The minimum optical phonon frequency of CoSe (NiAs type) depends on the strain along [0001] under uniaxial stress. We look for the strain along [0001] under uniaxial stress that gives 39.93 cm⁻¹, within 3.00 cm⁻¹. For this we run PBEsol calculations in the unnamed code. Only a fixed set of settings is available. These are -3.6, -2.4, -1.2 and 0 %.

A first run at 0 % gives 95.83 cm⁻¹. The first run was made at an extreme setting. Its result was too high. That leaves only the settings on one side. The next choice is -2.4 %, which gives 68.76 cm⁻¹. The direction was right, but the step was too small. The next run is at -3.6 %. The result is 41.82 cm⁻¹. The value lies within the tolerance. We stop after three runs.